For TaWN2 (Imm2), the thickness of a film with (100) faces giving a density of states near the Fermi level of 0.82 states/eV per atom within 0.02 states/eV per atom is located with r2SCAN calculations in VASP 6.6.1. Calculations can be carried out only at 4.3, 5.8, 7.2 and 8.7 Å.

A first run is made at 5.8 Å, giving 0.59 states/eV per atom.

The value is too low. To find which way to go, a run at 4.3 Å is made, giving 0.81 states/eV per atom. This result lies within the tolerance of the target value, so no further runs were made.